Calculations with PBEsol in the unnamed plane-wave code were used to find the biaxial strain in the (100) plane giving Ta2O5 (Pmmn) a band gap of 2.48 eV, within 0.02 eV. No runs were possible between or beyond the listed settings, which were -1.6, -0.8, 0, +0.8 and +1.6 %.

At 0 %, the first run gave 2.27 eV. The result fell short of the target, but a single run gave no direction. A second run at -0.8 % gave 2.15 eV. The last two runs, joined by a straight line, met the target near +1.40 %. The next run used +1.6 %, as near as was available, and gave 2.48 eV. The result fell within the tolerance, and no further runs were needed.